In this section, 12 crystals that contain platinum were searched for one with a mean nearest-neighbour distance of 2.43 Å to within 0.02 Å. The runs were made one after another with r2SCAN in the unnamed code.

Already known for all candidates was the mean atomic mass, as shown in the following table.

```
candidate	structure	mean atomic mass (u)
NiPt3Si4	P2_1/m	94.53
ZrPt8	I4/mmm	183.54
Pt2RhIr	P3m1	171.32
HfPtSi	Pnma	133.89
PtSb	NiAs type	158.42
Ti4CoPt3Si8	Pm	66.27
FePtSi4	R-3m	60.54
Pt4C	Pm-3m	158.47
Sc4PdPt3Sb4	P-43m	113.21
Zr3Al3Cu2Pt	P-62m	75.20
PtSi	Pnma	111.58
PtSb2	Pa-3	146.20
```

For crystals that contain platinum, earlier work had found that the mean nearest-neighbour distance tended to be larger when the mean atomic mass was higher. This served as a guide in choosing candidates.

1. For Pt2RhIr, the first candidate, the mean nearest-neighbour distance was 2.69 Å.
2. This was too high, so a crystal with a lower mean atomic mass was taken next: Sc4PdPt3Sb4, whose mean atomic mass was 113.21 u. It gave 2.74 Å.
3. The result for Sc4PdPt3Sb4 moved away from the target, against the rule of thumb, so the mean atomic mass was not all that counted. The search went on. Since the result was too high, the search moved to Ti4CoPt3Si8, a crystal with a lower mean atomic mass of 66.27 u. Its value was 2.42 Å.

With this, the crystal in question had been found, and the search concluded.